The transverse strain of SiPbS3 (R3c) as a function of strain along [0001] under uniaxial stress

We ask at which strain along [0001] under uniaxial stress the transverse strain of SiPbS3 (R3c) reaches 0.388 %, within 0.040 %, and answer with WC calculations in GPAW. Runs are available at -2, -1, +1 and +2 % and at no other setting.

We start at −1 % and obtain 0.200 %.

With the value too low, the study turns to the side that the physics favours, because a crystal that is stretched in one direction usually shrinks across it. It runs −2 % and obtains 0.398 %. The value is close enough to the target, so the search concludes after two runs.